Finding a given substitution energy among point defects in crystals that contain tin

Search among 12 point defects in crystals that contain tin for a substitution energy of 1.31 eV (tolerance 0.07 eV). Each candidate run separately, optB88-vdW in CP2K. Change in volume per atom for each candidate, from earlier calculations:

```
candidate	crystal structure	defect	change in volume (%)
ReSnS4	P-6m2	I-doped, cell of 24 atoms	3.8
Sn2TeS3	P3m1	As-doped, cell of 24 atoms	-0.7
Ga4SnO8	C2/m	Al-doped, cell of 26 atoms	-1.1
NbSnSe2S2	P3m1	Ta-doped, cell of 24 atoms	0.0
PtSnS4	P-3m1	Bi-doped, +2% biaxial strain in the (0001) plane, cell of 24 atoms	0.1
SiGe2Sn	R3m	Ga-doped, cell of 28 atoms	0.2
Si2GeSn	P3m1	Sb-doped, cell of 32 atoms	0.4
K2SnAs2S6	P-3	Mg-doped, cell of 33 atoms	-0.8
YNbNi2Sn2	R3m	Ca-doped, cell of 24 atoms	0.4
PtSnSe4	P-3m1	Sb-doped, cell of 24 atoms	-0.1
SnSe2	CdI2 type	Ir-doped, cell of 27 atoms	-3.6
GeSn	P3m1	Sb-doped, cell of 24 atoms	2.5
```

Guide for the search: in earlier results for point defects in crystals that contain tin, substitution energy mostly rises with change in volume per atom, a larger change in volume per atom going with a higher substitution energy.

Began with Sb-doped PtSnSe4, which gives 0.60 eV. This is too low, so the next candidate has a larger change in volume per atom: Sb-doped Si2GeSn, with 0.4 %. It gives 0.54 eV. Sb-doped Si2GeSn moved the result away from the target, against the rule of thumb. Change in volume per atom does not decide alone. Search continues. To bring the result up, Sb-doped GeSn is calculated next, with a larger change in volume per atom of 2.5 %. It gives 0.08 eV. Against the heuristic: Sb-doped GeSn is further from the target. Change in volume per atom is not all that counts. Continuing. To bring the result up, I-doped ReSnS4 is calculated next, with a larger change in volume per atom of 3.8 %. It gives 1.29 eV. This crystal fits. No further candidates checked.